Which of 12 films with (110) faces has an ionisation energy of 5.13 eV, to within 0.20 eV? To answer this, the ionisation energy is calculated candidate by candidate with HSE06@PBE, using GPAW 26.7.0. Before these calculations, the crystal structures had been relaxed with PBEsol. Earlier calculations provide the band gap for every candidate, and these values are collected in the table below.

| candidate | crystal structure | film | band gap (eV) |
|---|---|---|---|
| Ca3BN3(110) | P4/mmm | 5.0 Å | 1.84 |
| SrSe(110) | rock salt | 11.0 Å | 2.59 |
| SiSn(110) | zinc blende | 6.4 Å, H-capped | 2.04 |
| Li2GeO3(110) | Cmc2_1 | 4.8 Å | 5.12 |
| HfSiO4(110) | I4_1/amd | 9.3 Å | 6.29 |
| SnSiO4(110) | C222_1 | 10.2 Å | 4.24 |
| BPC2(110) | P222_1 | 5.7 Å | 0.48 |
| SnSe2(110) | I-42d | 8.2 Å | 2.01 |
| ZnSe2(110) | Pa-3 | 8.8 Å | 1.78 |
| LiF(110) | rock salt | 4.3 Å | 7.65 |
| BeSnP2(110) | I-42d | 3.8 Å | 1.67 |
| Sr2InPO6(110) | Fm-3m | 5.4 Å | 3.49 |

Since earlier results for films with (110) faces show a higher ionisation energy mostly accompanying a larger band gap, this relation serves as a guide in the search.

1. The search starts with Li2GeO3(110), whose ionisation energy is calculated to be 7.28 eV.
2. Since the result lies above the target, we turn to a crystal with a smaller band gap, namely SiSn(110) at 2.04 eV. It gives 5.00 eV.

Since the value falls inside the tolerance, the search ends here with this crystal as the one sought.